# Finding the strain along [100] under uniaxial stress at which MgZn2O3 (C2/m) reaches a target volume per atom

Calculations with PET-OMat-S in UPET are used to find the strain along [100] under uniaxial stress at which the volume per atom of MgZn2O3 (C2/m) equals 9.991 Å³ to within 0.005 Å³. Only the settings -0.8, 0, +0.8 and +1.6 % were available for the runs.

Starting at 0 %, the calculation gives 10.028 Å³. It is known that stretching a crystal usually gives it more volume. With the present value too high, the next run therefore uses −0.8 %, which yields 9.993 Å³. Since this result is close enough to the target of 9.991 Å³, the search ends.